Searching among crystals of space group Pmmm for a target minimum direct gap

Which of these 9 crystals of space group Pmmm has a minimum direct gap of 1.8 eV, give or take 0.1 eV? We work through them one by one with HSE06 runs in VASP. Before these calculations, all structures had been relaxed with PBE. The candidates with their known mean atomic mass:

\begin{tabular}{lr}
\hline
candidate & mean atomic mass (u) \\
\hline
HfSi2SnO8 & 40.11 \\
TiSi2SnO8 & 29.23 \\
ZrGe3O8 & 36.43 \\
Tl2SnPbICl5 & 103.88 \\
Cs2Ge2I3Br3 & 103.15 \\
Cs2Pb2I3Br3 & 130.06 \\
K2SnPbICl5 & 70.83 \\
BaSrZrHfO6 & 59.07 \\
BaSrHfTiO6 & 54.73 \\
\hline
\end{tabular}

Earlier work on crystals of space group Pmmm suggests a rule of thumb: where the mean atomic mass is higher, the minimum direct gap is mostly smaller. We follow it here.

Starting with HfSi2SnO8: 3.5 eV. The last result is above the target, so the search moves to a higher mean atomic mass. Cs2Ge2I3Br3, with 103.15 u, gives 1.1 eV. Below target. Next is K2SnPbICl5, with a lower mean atomic mass (70.83 u). Result: 1.8 eV. Good enough. K2SnPbICl5 comes out at 1.8 eV, so we stop here after three runs.